# Screening crystals that contain silicon by band gap

We look for a crystal with a band gap of 0.503 eV, give or take 0.100 eV, among 13 crystals that contain silicon. Each candidate is calculated in turn with r2SCAN+D3(BJ) in VASP. The crystal structures had been relaxed with r2SCAN before these calculations.

For every candidate we already know the mean atomic mass, as listed below.

```
candidate,mean atomic mass (u)
Al2SiO5 (Cmcm),20
Si3Sn6Pb (Cm),100
Cu2HgSiTe4 (Ama2),108
MgCdSi4Sn2O12 (C2),34
Cu2HgSiTe4 (I-42m),108
MgSi2SnO6 (C2/c),30
ZnAg2SiSe4 (I-4),78
GaSiP (R3m),43
SrAg2Si2 (I4/mmm),72
Si3SnSe7S (P1),66
SiGeSn2O8 (Pmmm),39
Si2GeSnO8 (P3),31
SiGe2Sn3O12 (P2),40
```

In crystals that contain silicon, as earlier results show, the band gap mostly decreases as the mean atomic mass becomes higher. This served as our guide in the search.

For MgCdSi4Sn2O12, the first candidate, the calculated band gap is 3.724 eV.

To bring the value down, we take ZnAg2SiSe4, which has a higher mean atomic mass (78 u). This gives 1.380 eV.

A linear estimate from the last two results gives a mean atomic mass of about 94 u. The closest remaining candidate is Si3Sn6Pb, at 100 u. It gives 0.000 eV.

It is worth recording how this search ended. The runs completed so far, read alongside the search rule, indicate that the crystal we are looking for should have a mean atomic mass between 78 u and 100 u. None of the remaining candidates lies in that window, so the search closes without a result. Of the crystals computed, Si3Sn6Pb came closest, with 0.000 eV.